The search covers 9 crystals that contain molybdenum. Its aim is a transverse speed of sound of 4.090 km/s, within 0.080 km/s. Each step is one calculation with PBEsol in the unnamed plane-wave code.

Earlier calculations give the volume per atom of each candidate. The table lists these values.

| candidate | structure | volume per atom (Å³) |
|---|---|---|
| NbWMo2 | Heusler | 15.9 |
| Pt5Mo | P-62m | 15.0 |
| Mo3AsP2 | P-62c | 14.7 |
| Ta3Mo2 | R-3m | 16.6 |
| Ba3MoO6 | C2/m | 16.5 |
| W3Mo2C5 | P-6m2 | 10.2 |
| TiTaMo4 | Cmmm | 15.7 |
| CuPtMo2 | Pmm2 | 14.2 |
| TaMo | Cmmm | 16.3 |

The choice of candidate follows a rule for crystals that contain molybdenum. In earlier results, a larger volume per atom mostly came with a lower transverse speed of sound. For TiTaMo4, the first candidate, the transverse speed of sound is 3.157 km/s. This is below the target. The next candidate should have a smaller volume per atom. The choice is Mo3AsP2 (14.7 Å³), which gives 4.038 km/s. The crystal matches the target within the tolerance. No further candidates are needed.